**Pressure as a control on the volume per atom of Ti2SiPbO8 (P3m1)**

Using PET-OMAD-S in UPET, we look for the pressure that brings the volume per atom of Ti2SiPbO8 (P3m1) to 24.044 Å³, allowing a tolerance of 0.050 Å³. It should be kept in mind that the calculations were restricted to 0, 1, 2, 3 and 4 GPa.

Starting at 0 GPa, the result is 24.286 Å³. The current value is too high, and the physics offers a clear guide here: pressure lowers the volume per atom. Following this, the search turns to 2 GPa, where the value is 23.770 Å³. Fitting a straight line to the last two results gives an estimate of about 0.9 GPa. The nearest available choice is 1 GPa, where the calculation returns 24.018 Å³. The value falls within the tolerance, and the search stops here, having used three runs.